Search for a target formation energy among crystals that contain potassium

From a set of 10 crystals that contain potassium, a crystal with a formation energy of -0.542 eV/atom, within 0.080 eV/atom, is to be found. For this, PBE calculations in VASP are carried out on one candidate after another.

The following table gives, for each candidate, the volume per atom taken from earlier calculations.

```
candidate	volume per atom (Å³)
K3GaP2 (C2/c)	37.76
K2ReCl2F4 (P4/mmm)	22.37
KCr4Sb12 (Im-3)	25.83
KScRu2O6 (Amm2)	12.21
KZn2Ga2 (P4/nmm)	22.18
K4VBi2 (Cmcm)	42.81
K2La2Sn3O10 (I4/mmm)	15.13
K4P3Cl3 (Cm)	41.39
K2NbBr3Cl3 (R3m)	31.36
KScHf2O6 (P4/mmm)	13.46
```

Earlier results show a trend for crystals that contain potassium: those with a larger volume per atom mostly have a higher formation energy. Candidates are chosen with this in mind. The first crystal taken up is KScHf2O6, and its formation energy is found to be -2.982 eV/atom. This is below the target, so a crystal with a larger volume per atom is taken next. The choice is K4P3Cl3, whose volume per atom is 41.39 Å³, and it gives -1.028 eV/atom. As the value is too low, a candidate with a larger volume per atom is selected, namely K4VBi2, with 42.81 Å³. Its result is -0.047 eV/atom. The search is concluded without a match. On the basis of the results so far and the rule guiding the search, the desired crystal should have a volume per atom between 41.39 Å³ and 42.81 Å³, yet none of the untried candidates falls within that interval. The closest result was that of K4P3Cl3, at -1.028 eV/atom.